Among 12 crystals that contain oxygen, we looked for a minimum direct gap of 6.847 eV, within 0.100 eV. The minimum direct gap was computed with GLLB-SC in GPAW for one candidate at a time. Before these calculations, the structures were relaxed with r2SCAN. The table gives the mean atomic mass, known beforehand for all candidates.

```
candidate                  mean atomic mass (u)
Zr2Pb4Sb2O13 (Imm2)                        69.7
Sr2HfTiO6 (P4/mmm)                         49.8
Ge2N2O (Cmc2_1)                            37.9
PbTiO3 (cubic perovskite)                  60.6
Ga4GeO8 (C2/m)                             36.9
HfSnO4 (P4/nbm)                            60.2
SrCaTi2O6 (P4/mmm)                         31.9
Hf3PbO8 (Immm)                             72.6
SiO2 (C2/c)                                20.0
NaLiNb2O6 (R3)                             31.2
MgGa2O4 (Imma)                             32.5
Mg4HfSiO8 (C2/m)                           30.8
```

The choice of candidates followed a trend from earlier results for crystals that contain oxygen. In these, the minimum direct gap mostly falls as the mean atomic mass rises.

Sr2HfTiO6 was calculated first. It gives 4.796 eV.

The value is too low. The next candidate, Mg4HfSiO8, has a lower mean atomic mass of 30.8 u and gives 6.883 eV.

Its value matches 6.847 eV within the tolerance, so this crystal is the one we looked for.